Goal: find the share of S replaced by Te that gives Cd4SeS3 (Cm) a lattice parameter b of 4.575 Å, to within 0.020 Å. Method: HSE06 in VASP. Only 0, 33.3, 66.7 and 100 % can be used as settings.

The search begins at 66.7 %, where the value is 4.454 Å.
That is below the target. A single run cannot tell the direction, so we also try 0 %. It gives 4.216 Å.
The last step went the wrong way. So the next run is on the other side, at 100 %. It gives 4.567 Å.
The tolerance is met, and no further run is needed.